The goal is to find the biaxial strain in the (0001) plane at which the density for ZnSnO3 (R3m) comes to 6.634 g/cm³, within 0.009 g/cm³. I ran LDA calculations in SIESTA at several settings. We can only run at -1.2, 0, +1.2 and +2.4 %, which means the closest match among those is the best we can report.

The first setting tried is +2.4 %, which gives 6.499 g/cm³. The value so far is too low. Since stretching a crystal usually lowers its density, the next setting to try is +1.2 %, which gave 6.566 g/cm³. The linear estimate from the last two runs is about 0.0 %. I used the nearest available setting, 0 %, and got 6.628 g/cm³. That sits within the tolerance of the target, so no further runs are needed. Total: three runs.